For ZnCdSn2O4 (Imm2), runs with rev-vdW-DF2 in VASP were used to locate the pressure that gives a lattice parameter b of 5.637 Å ± 0.003 Å. Results exist for the settings 0, 1.5, 3 and 6 GPa only. Intermediate settings were not computed.

The search begins at 3 GPa, where the result is 5.619 Å. As pressure usually shortens the lattice parameters, and the value obtained so far was too low, the search continued with 1.5 GPa. The result was 5.635 Å. The search therefore ends, having required two runs in total.